## Which of the films with (100) faces meets a target electron affinity

To find an electron affinity of 2.680 eV, within 0.090 eV, among 14 films with (100) faces, we evaluate the candidates one at a time with PBEsol in SIESTA.

Earlier calculations supply the band gap for all candidates, and the table below lists them.

| candidate | crystal structure | film | band gap (eV) |
|---|---|---|---|
| ZrO2(100) | P4_2/mnm | 12.3 Å | 3.59 |
| Li4AgCl5(100) | I4/mmm | 5.6 Å | 2.24 |
| AlPS4(100) | I-4 | 8.3 Å | 1.88 |
| VBS4(100) | I-4 | 5.0 Å | 0.42 |
| Si3GeC2(100) | Imm2 | 8.0 Å | 0.17 |
| SrHfO3(100) | I4/mcm | 8.6 Å | 3.77 |
| Cs2NF(100) | – | 7 Å, Cs at the surface | 0.59 |
| In2BAsP2(100) | I-4m2 | 3.8 Å | 0.31 |
| Pb5Te2Se3(100) | C2/m | 12.7 Å | 1.01 |
| InBAsP(100) | Pmn2_1 | 7.4 Å | 1.13 |
| MgZnF4(100) | P-42_1m | 4.7 Å | 5.00 |
| ZrHfSe4(100) | I-4m2 | 7.9 Å | 0.35 |
| MgGeN2(100) | Pna2_1 | 13.7 Å | 1.44 |
| MgTa2O6(100) | P4_2/mnm | 4.7 Å | 3.29 |

Earlier results indicate that, within films with (100) faces, the electron affinity is mostly smaller where the band gap is larger. This trend guides the selection. We begin with MgTa2O6(100) and obtain 4.701 eV. That is too high, so the next candidate has a larger band gap: SrHfO3(100), at 3.77 eV. It gives 1.905 eV. The linear estimate from the two latest results points to a band gap near 3.64 eV. The closest remaining candidate is ZrO2(100), at 3.59 eV, which yields 3.816 eV. The search finds no crystal that meets the target. Its rule and the data collected so far limit the band gap of the wanted crystal to the range from 3.59 eV to 3.77 eV, but the list of untried candidates contains none in that range. SrHfO3(100) gives the nearest value, 1.905 eV.